## Finding the biaxial strain in the (100) plane that gives HfTiC2 (C2/m) the wanted mean nearest-neighbour distance

We want the biaxial strain in the (100) plane at which HfTiC2 (C2/m) has a mean nearest-neighbour distance of 2.232 Å, within 0.001 Å. The calculations for this are done with r2SCAN in VASP. The available settings are 0, +1.2, +2.4 and +3.6 %, and runs can only be done at these values.

The calculation at 0 % comes first and gives 2.216 Å. Our result is too low, so we need to move the setting. We know that stretching a crystal usually moves its atoms apart. That points us to +2.4 %, which gives 2.232 Å. That meets the target: at +2.4 %, the value is 2.232 Å. We needed two runs to get here.